Searching over shear strain between [11-20] and [0001] for a target basal-plane lattice thermal conductivity at 300 K in BN (wurtzite)

For BN (wurtzite) I wanted the shear strain between [11-20] and [0001] at which the basal-plane lattice thermal conductivity at 300 K reaches 718.6 W/(m K), within 0.3 W/(m K). I searched for it with PBEsol calculations in GPAW 26.7.0. The available settings are 0, +0.75, +1.5 and +2.25 %. No runs are possible between or beyond these values.

My first run was at 0 %. It gave 724.3 W/(m K).

The first run, made at the limit of the available settings, produced a value that was too high. All remaining candidates therefore lay on one side of it, and of these I took +0.75 %, which gave 724.0 W/(m K).

The value moved the right way, not far enough. At +2.25 %, further on, I got 718.4 W/(m K).

Since this lies within the tolerance, no further runs were needed. The search took three runs in total.